We want to find the strain along [0001] under uniaxial stress at which the maximum zone-centre phonon frequency without LO shift of InAlSb2 (R3m) reaches 308.1 cm⁻¹, within 0.5 cm⁻¹. We answer this with calculations using PBE in CP2K. Only the following settings are possible for the runs: -3, -2, -1 and 0 %.

The first run is at -2 %. It gives 304.9 cm⁻¹.

That is too low. To find out which way to go, we make a second run at -3 %. The result is 307.8 cm⁻¹.

So the target of 308.1 cm⁻¹ is met within the tolerance. It took two runs.